The volume per atom of MgGeP2 (I-42d) as a function of the share of Mg replaced by Be

Using MACE with MACE-MPA-0, we search for the share of Mg replaced by Be at which the volume per atom of MgGeP2 (I-42d) equals 22.3 Å³ to within 0.2 Å³. The settings open to us are limited to 0, 25, 50, 75 and 100 %, so only these can be considered.

Our starting point is 50 %. There the result is 20.0 Å³. The result falls short of the target, and we do not yet know which way to go. So we try 75 %, where the value is 18.8 Å³. Fitting a straight line to the last two points, we expect the target at roughly 2 %. The closest available choice, 0 %, yields 22.3 Å³. The result is within the tolerance of the target value, so no further runs are needed. In total the search took three runs.